The question addressed here is which biaxial strain in the (0001) plane gives TaN (P-62m) a mean nearest-neighbour distance of 2.1036 Å, with a tolerance of 0.0020 Å. The answer is obtained from PBEsol calculations in VASP. Calculations are available only at the following settings: 0, +1, +2 and +3 %.

At 0 %, the starting point, the calculation returns 2.0779 Å.

With the value too low, the relation that stretching a crystal usually moves its atoms apart determines the side on which to continue. The run at +2 % returns 2.1024 Å.

This is sufficiently close to 2.1036 Å, and the search concludes at this point.